I tried to identify which of 13 crystals that contain indium has a minimum direct gap matching 2.7 eV within 0.1 eV. For this I ran mBJ calculations in VASP, one candidate at a time. All structures were taken from an earlier relaxation with PBE. The table below lists the mean atomic mass of each candidate, which was already known.

| candidate | mean atomic mass (u) |
|---|---|
| YScIn2N4 (Pmm2) | 52.44 |
| Al2InBN4 (Pm) | 29.45 |
| GaInO3 (I4/mcm) | 46.51 |
| Y2ScInN4 (R3m) | 49.20 |
| InN (wurtzite) | 64.41 |
| GaIn4N5 (R3m) | 59.90 |
| InAlSb2 (R3m) | 96.33 |
| Zn4GaInO7 (P6_3/mmc) | 42.93 |
| In4SbAsP2 (Cm) | 89.74 |
| AlGa3In4N8 (Pm) | 50.47 |
| ZnIn6SnN8 (P3m1) | 61.57 |
| Ga3InO6 (R3) | 42.00 |
| Al2InAs2P (Imm2) | 58.27 |

Among crystals that contain indium, a higher mean atomic mass mostly goes with a smaller minimum direct gap, according to earlier results. This helped me decide which candidate to try.

1. I began the search with In4SbAsP2 and obtained 0.3 eV.
2. Because the result was too low, I looked for a lower mean atomic mass and chose AlGa3In4N8 at 50.47 u. I got 1.4 eV.
3. This was too low, so I chose a crystal with a lower mean atomic mass next: Al2InBN4, whose mean atomic mass is 29.45 u. It gave 2.9 eV.
4. To bring the result down, I went to Ga3InO6, which has a higher mean atomic mass (42.00 u). Its result was 4.0 eV.
5. The result for Ga3InO6 moved away from the target, against the rule of thumb, so the mean atomic mass is clearly not all that matters. I continued the search anyway. Because the result was too high, I looked for a higher mean atomic mass and chose GaInO3 at 46.51 u. I got 2.1 eV.
6. From a linear estimate based on the last two results, the target should lie near a mean atomic mass of 45.09 u. The closest remaining candidate was Zn4GaInO7, at 42.93 u, which gave 2.7 eV.

I took this crystal as the answer, having made six runs.